The aim is to find the pressure at which ZnTe (zinc blende) has a density of 5.892 g/cm³, to within 0.010 g/cm³. Runs are made with PBEsol in GPAW 26.7.0. Possible runs are restricted to the settings 0, 0.5, 1, 1.5 and 2 GPa.

A first calculation at 0 GPa gives 5.777 g/cm³. Current value: too low. Because pressure raises the density, the search moves toward 0.5 GPa. Result: 5.832 g/cm³. A linear estimate through the two latest runs points to about 1.05 GPa. Taking the nearest setting, 1 GPa, we obtain 5.886 g/cm³. This is within the tolerance, so the search stops here.

All runs from this search are collected below in the order they were carried out.

```
pressure (GPa)  density (g/cm³)
0                         5.777
0.5                       5.832
1                         5.886
```